Target for LiAl3 (Cu3Au type): minimum optical phonon frequency of 209.3 cm⁻¹, tolerance 1.0 cm⁻¹. The setting varied is shear strain between [001] and [110]. Calculations use PBE in SIESTA. Only 0, +2.25, +4.5 and +6.75 % are open for calculation.

First run at +4.5 % gives 201.9 cm⁻¹.

Result too low, direction unknown. At +6.75 %: 187.1 cm⁻¹.

Wrong direction. Switching to +2.25 % gives 208.9 cm⁻¹.

This is within tolerance of the target, so the search ends.